Which of 12 crystals of space group P3m1 has a minimum optical phonon frequency of 56.3 cm⁻¹, to within 2.0 cm⁻¹, is determined by calculating one candidate after another with PET-OMat-S in UPET 0.3.1.

For each candidate, the bulk modulus has been obtained in earlier calculations. These values are collected in the table below.

| candidate | bulk modulus (GPa) |
|---|---|
| In2Ni2Pd | 106.0 |
| Y2AlInN4 | 117.1 |
| TaNbMo | 202.0 |
| MgZn2Cd3S6 | 57.0 |
| Mn3Au2PtSb3 | 87.6 |
| ZrHfMo4N6 | 288.5 |
| Si4GeSn | 68.6 |
| Zn8Te3SeS4 | 53.9 |
| Al2RhIr | 157.5 |
| Ga5In3N8 | 142.3 |
| TaMoN | 247.0 |
| MnZn2CdO4 | 108.5 |

The choice of the next candidate was guided by earlier results for crystals of space group P3m1, according to which the minimum optical phonon frequency mostly rises with the bulk modulus. The first candidate is MgZn2Cd3S6, for which a minimum optical phonon frequency of 30.0 cm⁻¹ is obtained. Since the value is too low, the search moves to a higher bulk modulus. For Y2AlInN4, with 117.1 GPa, 56.1 cm⁻¹ is obtained. This is within the tolerance of the target, 56.3 cm⁻¹, and this crystal is therefore identified as the one sought. The search ended after two runs.